Using VASP 6.6.1 at the r2SCAN+D3(BJ) level, we searched for the share of Sn replaced by Pt giving SnS2 (CdI2 type) a band gap of 1.210 eV, within 0.050 eV. We can carry out calculations at 0, 25, 50, 75 and 100 %, and at no other settings.

We started at 100 %, which gives 0.742 eV.
The opening run used the end setting and fell short. Only one side of the range is left to try, so the next run uses 50 %, giving 1.207 eV.
That falls within the tolerance, which ends the search after two runs.